The runs below seek the biaxial strain in the (001) plane at which Ga3AlN4 (Pm) has a minimum direct gap of 2.545 eV, within 0.008 eV. All of them were carried out with PBEsol in VASP 6.6.1. The settings available for runs are -3, -2, -1 and 0 %, and each run uses exactly one of them.

Starting at 0 %, the value obtained is 2.384 eV. The search began at one end of the settings, where the result turned out too low. Only one direction was left open after that, and the following run, at -1 %, gave 2.452 eV. According to a linear estimate based on the last two runs, the target is reached at about -2.4 %. The nearest available setting is -2 %, where the result is 2.507 eV. Drawing a straight line through the two most recent results puts the target at about -2.7 %. The closest setting that can be used is -3 %, which gives 2.548 eV. As this lies within the tolerance of the target, the search ended at this point.

The runs described above are summarised in the table that follows, listed in the order in which they were run.

| strain (%) | minimum direct gap (eV) |
|---|---|
| 0 | 2.384 |
| -1 | 2.452 |
| -2 | 2.507 |
| -3 | 2.548 |